This part of the report searches 12 films with (11-20) faces for one with a surface energy of 2.3 J/m², within 0.1 J/m², and the surface energy of each candidate is calculated in turn with PBEsol in VASP. The mean nearest-neighbour distance of each candidate is already known from earlier calculations and is listed in the table below.

```
candidate         crystal structure    film  mean nearest-neighbour distance (Å)
GeSn2Pb(11-20)                 P3m1   6.7 Å                                 2.75
SnPbTeS(11-20)                  R3m   6.5 Å                                 2.72
AlGa2SbP2(11-20)               P3m1   6.0 Å                                 2.39
AgSbTe2(11-20)                 R-3m   4.3 Å                                 2.70
VCoNiSi3(11-20)                 R3m   5.7 Å                                 2.27
KTiSe2(11-20)                   R3m   3.7 Å                                 2.70
TaVC(11-20)                    P3m1   7.5 Å                                 2.02
BaPdAs(11-20)                 P-6m2   6.5 Å                                 2.72
AlInSbAs(11-20)                P3m1  13.0 Å                                 2.55
AlIn3N4(11-20)                 P3m1   8.6 Å                                 2.01
KGdO2(11-20)                   R-3m   5.2 Å                                 2.35
PtRu(11-20)                 WC type   5.5 Å                                 2.56
```

Earlier results for films with (11-20) faces show that those with a larger mean nearest-neighbour distance mostly have a lower surface energy, and this trend was used to guide the choice of candidates.

The first candidate is SnPbTeS(11-20), whose surface energy comes out as 0.4 J/m². The value is below the target, so the search moves to a candidate with a smaller mean nearest-neighbour distance. This is VCoNiSi3(11-20), whose mean nearest-neighbour distance is 2.27 Å, and it gives 2.3 J/m². Since this result lies within the tolerance, this crystal is the one being looked for, and the search was complete after two runs.